**A search of point defects in crystals that contain silicon for a given maximum gap near the Fermi level**

The task is to find, among 8 point defects in crystals that contain silicon, one with a maximum gap near the Fermi level of 1.6 eV, within 0.1 eV. Candidates are calculated one by one with PBE in VASP.

Earlier calculations give the distance to the site's neighbours for each candidate. The values are listed below.

| candidate | crystal structure | defect | mean distance to neighbours (Å) |
|---|---|---|---|
| Si | diamond | 1.85% C | 2.040 |
| YNbSi2O8 | I-4m2 | 25% Ga | 1.832 |
| SiGeO4 | Cmmm | N-doped, cell of 24 atoms | 1.873 |
| Mg4SiGeO8 | Ima2 | Na-doped, cell of 28 atoms | 2.222 |
| Si5Ge | C2/m | As-doped, cell of 24 atoms | 2.470 |
| SiP | – | Se-doped, sheet, cell of 36 atoms | 2.418 |
| Al2SiO5 | Pnma | Ge-doped, cell of 32 atoms | 1.755 |
| SiGe2Sn3N8 | Imm2 | Al-doped, cell of 28 atoms | 2.076 |

Among point defects in crystals that contain silicon, those with a larger distance to the site's neighbours mostly have a smaller maximum gap near the Fermi level. We use this trend to choose the next candidate.

1. The first candidate is As-doped Si5Ge. Its maximum gap near the Fermi level comes out at 0.4 eV.
2. Too low. Next comes Na-doped Mg4SiGeO8, whose distance to the site's neighbours is smaller at 2.222 Å. Its result is 3.6 eV.
3. A straight line through the last two results puts the target at a distance to the site's neighbours of about 2.377 Å. Of the remaining candidates, Se-doped SiP comes nearest, at 2.418 Å. It gives 1.6 eV.

This crystal meets the target. No further candidates are needed.